Finding among crystals of space group P4/nmm a crystal with a given electronic permittivity

Among 12 crystals of space group P4/nmm, the workflow searches for one with an electronic permittivity of 5.22 within 0.06. The electronic permittivity is obtained from PBE calculations in VASP 6.6.1, one candidate at a time. The following table gives the minimum direct gap of the candidates, as obtained in earlier calculations.

```
candidate,minimum direct gap (eV)
MgSnO2,2.192
ScClO,4.181
NbPO5,3.513
LaOF,4.705
LaClO,4.099
LiLaSO,3.174
PbIF,2.347
NaLiTe,2.255
BaHBr,3.208
BaIF,4.033
PbBrCl,2.878
NbAsO5,3.176
```

Earlier results for crystals of space group P4/nmm show that those with a larger minimum direct gap mostly have a lower electronic permittivity. The next candidate is chosen with this in mind. Starting with MgSnO2, the calculated electronic permittivity is 6.30. Because the value is too high, the search turns to BaHBr, which has a larger minimum direct gap (3.208 eV). The calculation gives 3.90. The last two results, joined by a straight line, meet the target at a minimum direct gap of about 2.649 eV. Of the remaining crystals, PbBrCl (2.878 eV) is closest. It gives 5.02. To bring the value up, the next candidate should have a smaller minimum direct gap. The choice is PbIF, at 2.347 eV, which gives 5.12. The result is below the target. The search therefore moves to a crystal with a smaller minimum direct gap, NaLiTe (2.255 eV), which gives 5.20. This crystal is the one that was looked for, so the search ends here.